Among 15 crystals that contain antimony, one with a minimum direct gap of 0.69 eV to within 0.07 eV was sought. Candidates were calculated one at a time with PBEsol+D3(BJ) in SIESTA.

Each candidate's formation energy has been obtained in earlier calculations. The values are summarised in the following table.

```
candidate      structure  formation energy (eV/atom)
AlInSbP            P-4m2                       −0.10
Ga7Sb4P3            Imm2                       −0.13
AlIn2Sb3            P3m1                        0.00
Al2SbAs              R3m                       −0.18
Al4GaSb2As3        I-4m2                       −0.23
Li3SbO4            P-43m                       −1.36
Al5SbAs4             R3m                       −0.30
GaSb         zinc blende                       −0.07
AlIn2Sb3           I-4m2                        0.00
AlIn2SbAs2          Imm2                       −0.13
Al4SbAs2P           Amm2                       −0.28
SbO2                C2/c                       −1.31
AlInSbAs           P-4m2                       −0.11
Ga4Sb2AsP             Pm                       −0.17
AlGa6Sb2As5           Cm                       −0.21
```

The choice of candidates was guided by earlier results for crystals that contain antimony, in which those with a higher formation energy mostly show a smaller minimum direct gap. The first candidate is SbO2, with a calculated minimum direct gap of 2.02 eV. Too high. A crystal with a higher formation energy is chosen, Al4SbAs2P (−0.28 eV/atom), and gives 0.64 eV. The search thus ends with this crystal, which meets the target within the tolerance.